Calculations with PET-OMat-S in UPET 0.3.1 are used to find, among 10 crystals of space group Amm2 that contain chlorine, one whose formation energy equals -0.64 eV/atom within 0.05 eV/atom. One candidate is calculated at a time.

Each candidate's mean nearest-neighbour distance has already been calculated. The values are given in the table below.

| candidate | mean nearest-neighbour distance (Å) |
|---|---|
| Ta2Au2P3Cl3 | 2.48 |
| Na2Ta2P3Cl3 | 2.60 |
| Sr2Zr2Bi3Cl3 | 2.88 |
| Sr2Zr2P3Cl3 | 2.68 |
| Ta2Cu2P3Cl3 | 2.39 |
| Sr2Zr2Sb3Cl3 | 2.86 |
| CsPbCl3 | 3.04 |
| Li2Ta2P3Cl3 | 2.52 |
| Li2BrCl | 2.60 |
| Rb2CaSnBrCl5 | 2.91 |

The choice of candidate is guided by earlier results for crystals of space group Amm2 that contain chlorine: where the mean nearest-neighbour distance is larger, the formation energy is mostly lower.

The search starts with Ta2Cu2P3Cl3, which gives -0.48 eV/atom. As the result exceeds the target, the next candidate should have a larger mean nearest-neighbour distance. Ta2Au2P3Cl3, with 2.48 Å, yields -0.46 eV/atom. The result for Ta2Au2P3Cl3 does not follow the rule of thumb and lies further from the target. The mean nearest-neighbour distance alone is thus an incomplete guide. To bring the result down, a crystal with a larger mean nearest-neighbour distance is chosen, namely Na2Ta2P3Cl3 at 2.60 Å, and it yields -0.60 eV/atom. The search therefore ends with this crystal, having required three runs in total.